Searching among crystals of space group P3m1 for a chosen density

Suppose we need a crystal with a density of 8.085 g/cm³, within 0.200 g/cm³, and we have 11 crystals of space group P3m1 to choose from. The density is calculated with PBE in CP2K, one candidate at a time.

For each candidate the mean atomic mass is known in advance, as the following table shows.

```
candidate   mean atomic mass (u)
Si2Sn3C3                    56.0
Al3CuIr                     67.3
Ge5Sn2C                     76.6
B2SbN                       39.3
Ta2CoCuSn2                 120.3
Si2Ge3Sn7                   92.1
GePb3C2                    119.7
MnFePd                      72.4
Al2GaAsP2                   43.4
ZrPbBiN                    130.4
Li18Si3Pb5                  47.9
```

To choose among the candidates, we rely on earlier results for crystals of space group P3m1. In those, a higher mean atomic mass has mostly been accompanied by a higher density.

The first candidate is Li18Si3Pb5, and the calculation gives a density of 4.302 g/cm³. This is too low, so we next try a crystal with a higher mean atomic mass: GePb3C2, whose mean atomic mass is 119.7 u. It gives 8.212 g/cm³. Since this result falls within the tolerance, we have found the crystal that matches 8.085 g/cm³, after two runs.